### Which biaxial strain in the (110) plane gives GaN (zinc blende) the wanted volume per atom

We searched for the biaxial strain in the (110) plane that gave GaN (zinc blende) a volume per atom of 11.130 Å³, within 0.020 Å³. The calculations used r2SCAN in VASP. Runs were possible only at -3, -2, -1 and 0 %.

The search began at 0 %, which gave 11.438 Å³. We had a value that was too high. The physics was clear: stretching a crystal usually gives it more volume. So −2 % came next. Its result was 11.116 Å³.

The target was 11.130 Å³, and this result fell within the tolerance. The search ended. By interpolation, exactly 11.130 Å³ corresponded to about −1.91 %.